## Finding a crystal with a wanted minimum direct gap among crystals that contain germanium

Using CP2K 2026.2 with PBEsol, the minimum direct gap is calculated for one candidate at a time, to find which of 13 crystals that contain germanium has a value of 3.940 eV, within 0.100 eV. Before these calculations, the crystal structures were relaxed with r2SCAN, which is another method. Before the search starts, the mean atomic mass of each candidate is known. The values are given below.

| candidate | mean atomic mass (u) |
|---|---|
| Si2GeO6 (C2) | 24.98 |
| Si2GeN4 (Imma) | 26.40 |
| Si3GeO8 (P2/m) | 23.74 |
| ZrHfGe2O8 (I-4) | 45.25 |
| ZrSi3Ge2N8 (C2) | 30.91 |
| Zr6TiGeO16 (C2) | 38.49 |
| ZrSi2GeO8 (Cm) | 29.00 |
| SiGe (P-3m1) | 50.36 |
| WGeO5 (Pm) | 48.07 |
| MgCdSiGeO6 (R3) | 33.34 |
| Si2GeN4 (R3m) | 26.40 |
| Ge5SnN8 (Pm) | 42.42 |
| GePb4Te5 (R-3m) | 153.94 |

For crystals that contain germanium, previous calculations suggest that a higher mean atomic mass usually goes together with a smaller value of the minimum direct gap. The search made use of this trend.

For the first candidate, ZrSi3Ge2N8, the calculated minimum direct gap is 1.866 eV.

This is too low, so the next candidate has a lower mean atomic mass: Si3GeO8, with 23.74 u. It gives 3.921 eV.

Since this lies within the tolerance, this crystal is the one being searched for.